For HfTi2TaSi4 (Pmmm), we look for the pressure that brings the lattice parameter a to 3.56 Å, allowing a tolerance of 0.01 Å. Each run is a PBEsol calculation in VASP. Calculations can be run only at the settings 0, 4, 8, 12 and 16 GPa.

Our starting point is 0 GPa. There the result is 3.63 Å. The result is too high. Physics helps with the next choice here: pressure usually shortens the lattice parameters. Following this, we move to 8 GPa, which gives 3.58 Å. A linear estimate from the last two runs points to about 11.2 GPa. The nearest setting we can use is 12 GPa, and it gives 3.56 Å. Since this falls within the tolerance, the search ends after three runs.